The question is which biaxial strain in the (001) plane brings the minimum optical phonon frequency of CaC2 (I4/mmm) to 184.2 cm⁻¹, within 4.0 cm⁻¹. Calculations with PBEsol in VASP answer it. Runs are possible only at 0, +1.5, +3 and +4.5 %.

The search starts at 0 %. The result is 233.7 cm⁻¹. The first setting lay at the edge of the range. The resulting value was too high. The search could only continue in one direction. It continued with +1.5 %. The value there is 209.4 cm⁻¹.

Fitting a straight line to the last two points puts the target at about +3.1 %. The run at +3 %, the nearest option, gives 185.2 cm⁻¹. This run, at +3 %, hits the target with 185.2 cm⁻¹.